Calculations with SevenNet-0 in SevenNet are used to search 11 crystals that contain molybdenum for one with a Debye temperature of 379.9 K, within 9.0 K. Only one candidate is calculated at a time.

Earlier calculations give the mean nearest-neighbour distance of the candidates, which is tabulated below.

| candidate | mean nearest-neighbour distance (Å) |
|---|---|
| NbAlMoC (P-6m2) | 2.32 |
| Ti2MoGe2 (P4/mbm) | 2.57 |
| W3MoO12 (P4/mmm) | 1.93 |
| NbPt2Mo5 (P-4m2) | 2.57 |
| HfMoCN (I-4m2) | 2.15 |
| TaMoC2 (P-3m1) | 2.24 |
| Mo4BP2C (P-3m1) | 2.26 |
| Re2WMo5 (P-4m2) | 2.58 |
| TaMoC2 (P4/mmm) | 2.21 |
| TiMoN2 (R-3m) | 2.09 |
| WMo2Si6 (C222) | 2.55 |

Earlier results for crystals that contain molybdenum show a tendency for a larger mean nearest-neighbour distance to go with a lower Debye temperature, and this tendency guides the search.

The first candidate chosen is HfMoCN. Its Debye temperature is calculated as 425.4 K. This is too high, so a crystal with a larger mean nearest-neighbour distance is taken next: TaMoC2 (P-3m1), whose mean nearest-neighbour distance is 2.24 Å. It gives 476.1 K. Against expectation, TaMoC2 (P-3m1) has taken the search further from the target. Thus the mean nearest-neighbour distance alone does not decide the outcome, and further candidates must be tried. A value above the target calls for a crystal with a larger mean nearest-neighbour distance. The choice falls on WMo2Si6 (2.55 Å), which yields 323.5 K. A value below the target calls for a crystal with a smaller mean nearest-neighbour distance. The choice falls on NbAlMoC (2.32 Å), which yields 380.6 K. This crystal is therefore the one sought, and the search is ended.